### Selecting one of the crystals of four elements by its effective electron mass

The effective electron mass is to be calculated with PBE in SIESTA 5.4.2, one crystal at a time, until one of 12 crystals of four elements is found with a value of 0.393 mₑ, within 0.020 mₑ.

For each candidate, the table lists the minimum direct gap obtained in earlier calculations.

```
candidate    structure  minimum direct gap (eV)
Cd8Te6SeS         Pmm2                    0.555
BaCaSeO         P4/mmm                    1.696
Li16Nb2N8O         R-3                    3.545
HfZn2PbO6           R3                    1.496
Cs3BiSbBr9        P3m1                    2.325
CsAsH2O4        P2_1/m                    3.858
Y2Sc2GaN5         C2/m                    1.294
ScAl2In3N6          Cm                    1.270
NaCa2Ta3O10     P4/mmm                    2.588
Sc4InB2N7           Cm                    0.892
LaLuAl2O6        I-42m                    3.873
SrCaSn2O6       P4/mmm                    1.468
```

For crystals of four elements, earlier results suggest that the minimum direct gap and the effective electron mass mostly rise together. Candidates with a larger minimum direct gap are therefore expected to have a larger effective electron mass.

Candidate 1 is Y2Sc2GaN5, giving 0.333 mₑ.

The result lies below the target, which points to a larger minimum direct gap. The next candidate is HfZn2PbO6, with 1.496 eV, and it gives 0.265 mₑ.

With HfZn2PbO6 the value moved away from the target, contrary to the rule of thumb. The minimum direct gap evidently does not decide everything, and the search goes on. Because the last result falls short of the target, Cs3BiSbBr9 is taken next for its larger minimum direct gap of 2.325 eV. Its result is 0.452 mₑ.

From the last two points, a straight line suggests a minimum direct gap of about 2.063 eV. Among those left, BaCaSeO is closest at 1.696 eV. Its result is 0.388 mₑ.

The deviation is within the tolerance. The crystal sought has therefore been found after four runs.